Target: maximum zone-centre phonon frequency without LO shift = 332.1 cm⁻¹ ± 20.0 cm⁻¹. Candidates: 12 crystals of four elements. Method: MACE-MPA-0 in MACE 0.3.16, one candidate per run.

For every candidate the mean atomic mass is available in advance:

```
candidate   structure  mean atomic mass (u)
Zn2Cd2HgS5        R3m                    72
Al3CoNiPt        C2/m                    66
ZrTi2NbN4         R3m                    42
YTi2TaO8        I-4m2                    41
ZrWBi2O8           C2                    68
Al4GaBiAs4        R3m                    69
Mg2HfTiO6        Pmm2                    37
Ca2TiTaO6        I4/m                    40
Ca3HfSnO7        I4mm                    44
ScAlCu2O4        P2/m                    33
ZnCuSO           Pmmm                    44
GaInAu2O4        C2/m                    80
```

Among crystals of four elements, a higher mean atomic mass has in earlier results mostly gone with a lower maximum zone-centre phonon frequency without LO shift. The choice of candidates follows this rule.

The first candidate is ScAlCu2O4, with a maximum zone-centre phonon frequency without LO shift of 691.4 cm⁻¹. The value is above the target, which calls for a higher mean atomic mass. Al3CoNiPt, at 66 u, gives 345.9 cm⁻¹. With this result the crystal matches the target of 332.1 cm⁻¹ within the tolerance, and the search stops.